# Setting the width of the top valence band of ZnS (zinc blende) by adjusting the isotropic strain

The aim is to find the isotropic strain giving ZnS (zinc blende) a width of the top valence band of 3.18 eV, accurate to 0.02 eV. Each run is a PBEsol calculation in the unnamed code. Any answer must be taken from the settings that can actually be run, which are -3, -2.5, -2, -1.5, -0.5, 0, +0.5, +1, +2 and +3 %.

The first run, at -1.5 %, gives 3.04 eV. That falls short of the target. To find out which way to go, we add a run at +2 %, and it gives 2.63 eV. The linear estimate based on the last two results is about -2.70 %, so the next run is at -2.5 %, the nearest available setting. It gives 3.17 eV. That is close enough to the target of 3.18 eV, and the search stops after three runs.

The table below lists every run described above, in the order they were carried out.

| strain (%) | top valence band width (eV) |
|---|---|
| -1.5 | 3.04 |
| 2 | 2.63 |
| -2.5 | 3.17 |